**Search over biaxial strain in the (0001) plane for a target mean nearest-neighbour distance of SiGe3Pb2 (P3m1)**

The aim is a mean nearest-neighbour distance of 2.668 Å for SiGe3Pb2 (P3m1), within 0.001 Å, and the biaxial strain in the (0001) plane needed for it is determined by calculation (PBE, SIESTA 5.4.2). The runs are limited to 0, +1, +2 and +3 %, and no other settings can be calculated.

A first run was made at 0 %, giving 2.650 Å.

It is known that stretching a crystal usually moves its atoms apart. As the current value is too low, +2 % is chosen for the next run, and a value of 2.668 Å is obtained.

As the target is reached within the tolerance, the search is stopped. Two runs were made in all.